At which share of Cr replaced by Mo does the Poisson's ratio of NbCr2 (cubic Laves) reach 0.4228, within 0.0020? This is answered with PET-OMat-S calculations in UPET. Possible runs are restricted to the settings 25, 50, 75 and 100 %.

The first run, at 50 %, gives 0.3939.

The value is below the target. With a single point the direction is not yet known, so we try 100 % next and get 0.4220.

With this, the target 0.4228 is met within the tolerance. The search is complete.